## Tuning of Al5Cu4Ag3 (Cmm2) toward a target lattice parameter c by means of the pressure

Runs at different values of the pressure were performed with PET-OMat-S in UPET in order to bring the lattice parameter c of Al5Cu4Ag3 (Cmm2) to 8.41 Å, within 0.02 Å. Runs can be carried out at 0, 5, 10 and 20 GPa and at no other settings.

A first run at 0 GPa gives 8.89 Å.

The last value was found to be too high. This points to the side of 10 GPa, because pressure usually shortens the lattice parameters, and a value of 8.62 Å was obtained with that setting.

The last two runs define a straight line that meets the target near 17.8 GPa. The closest setting that can be used is 20 GPa, which gives 8.42 Å.

The result therefore agrees with the target of 8.41 Å within the tolerance, so no further runs were made. In total, three runs were required.